### Finding the biaxial strain in the (0001) plane that gives SnO2 (P6_3mc) the wanted band gap

This section looks for the biaxial strain in the (0001) plane that brings the band gap of SnO2 (P6_3mc) to 0.733 eV within 0.040 eV. Each run is a PBE+D3 calculation in CP2K. Runs can only be done at the following settings: 0, +1.5, +3 and +4.5 %.

The first run, at 0 %, gives 1.026 eV. The first run used the setting at one end of the range, and its result was already too high. That leaves only the settings on one side, so the next run uses +1.5 %, which gives 0.710 eV. This is within the tolerance of the target, so the search stops here. For the record, interpolation between runs gives about +1.39 % for exactly 0.733 eV.